Choice of shear strain between [100] and [010] for a required mean nearest-neighbour distance in Fe9Pd2Pt (Cmmm)

For Fe9Pd2Pt (Cmmm), which shear strain between [100] and [010] gives a mean nearest-neighbour distance of 2.5700 Å within 0.0010 Å? Calculations with EAM in LAMMPS answer this. The run grid is fixed at 0, +1.8, +3.6 and +5.4 %. Points between these settings cannot be run.

Start at 0 %. Result: 2.5774 Å. Too high on the first run, which used an end setting. The remaining settings all lie on one side. Next: +3.6 %. Result: 2.5670 Å. By a straight line through the last two results, the target lies at about +2.6 %. Closest setting: +1.8 %. It gives 2.5743 Å. The search ends without a match. +1.8 % and +3.6 % are neighbours, and their results bracket 2.5700 Å. Both miss the tolerance. The closest is +3.6 % at 2.5670 Å. Linear interpolation puts the target near +2.9 %.